The task is to find, among 12 crystals of three elements, a crystal whose longitudinal speed of sound is 8.02 km/s, allowing a deviation of 0.10 km/s. We calculate the candidates one after another with PET-OMat-S in UPET 0.3.1. For every candidate the mean atomic mass is already known, as listed in the following table.

| candidate | structure | mean atomic mass (u) |
|---|---|---|
| Al2NiAg | Heusler | 55.13 |
| ZnSnTe2 | R-3m | 109.82 |
| Ta2AlIr | Pmmm | 145.28 |
| ZnNiSb2 | P-3m1 | 91.90 |
| ZrV4N5 | R-3m | 36.50 |
| TaPt2Mo5 | P-4m2 | 131.36 |
| TiCo2Hg | Heusler | 91.58 |
| Ge5SnN8 | Pm | 42.42 |
| LaNiCu4 | Cmmm | 75.30 |
| Ni2SeS | P-3m1 | 57.10 |
| HfNbN | P4/nmm | 95.13 |
| ZrHfC2 | P4/mmm | 73.43 |

Among crystals of three elements, a higher mean atomic mass has mostly gone together with a lower longitudinal speed of sound in earlier results. This helps us decide which candidate to try next.

For the first run we choose Ni2SeS, and obtain 4.58 km/s. The result falls short of the target. Following the rule of thumb, we move to a lower mean atomic mass and calculate ZrV4N5, whose mean atomic mass is 36.50 u. The result is 8.08 km/s. Its value matches the target of 8.02 km/s within the tolerance, so this crystal is the one we sought.